# Search for a target effective hole mass among crystals of four elements

For 8 crystals of four elements, the question is which one reaches an effective hole mass of 2.1 mₑ within 0.1 mₑ. One candidate after another is calculated with RPBE+D3, using VASP. The geometries come from an earlier relaxation with PBEsol.

Earlier calculations give the band gap of each candidate, as listed below.

```
candidate,band gap (eV)
Na2Zn2SeC (P4mm),0.7
Al2Ga4SbAs5 (Pm),0.3
Sr4Ca4Ge3Sn (Pm),0.4
Sr4Ca4GeSn3 (Pm),0.3
MgZnSn2O6 (R3),2.1
Al2Ga4SbP5 (Pm),0.7
Mg2SiGeN4 (Pc),3.5
Sr2Ca2GeSn (Pmn2_1),0.4
```

Previous results show a trend within crystals of four elements: a larger band gap mostly goes with a larger effective hole mass. The search uses this to choose.

The first candidate is Na2Zn2SeC, with a calculated effective hole mass of 0.8 mₑ. This is too low, so a crystal with a larger band gap comes next: MgZnSn2O6, whose band gap is 2.1 eV. It gives 2.1 mₑ. With this value inside the tolerance, the search is complete after two runs.